### Selecting among crystals that contain carbon by mean nearest-neighbour distance

The goal is a mean nearest-neighbour distance of 2.2202 Å, within 0.0300 Å, and the candidates are 8 crystals that contain carbon. Calculations with CHGNet 0.3.0 in the chgnet package are done for one candidate at a time.

The known mean atomic mass of all candidates is listed below.

| candidate | structure | mean atomic mass (u) |
|---|---|---|
| GeSn4C3 | P3m1 | 72.9 |
| ZrHfCN | R3m | 73.9 |
| TaW3C2 | P6_3/mmc | 126.1 |
| AlGaW4C2 | P-6m2 | 107.0 |
| Ti4CN3 | Cmmm | 30.7 |
| HfC | P6_3/mmc | 95.3 |
| SrCO3 | Pnma | 29.5 |
| CO2 | C2 | 14.7 |

Earlier results for crystals that contain carbon show that those with a higher mean atomic mass mostly have a larger mean nearest-neighbour distance. This guides the choice of candidates.

1. Starting with CO2, the calculated mean nearest-neighbour distance is 1.3949 Å.
2. The result is below the target. We therefore move to a crystal with a higher mean atomic mass, namely AlGaW4C2 (107.0 u), which gives 2.2923 Å.
3. A straight line through the last two results puts the target at a mean atomic mass of about 99.6 u. Of the candidates left, HfC comes nearest, at 95.3 u, and it gives 2.2108 Å.

This crystal meets the requirement, and the search ends here.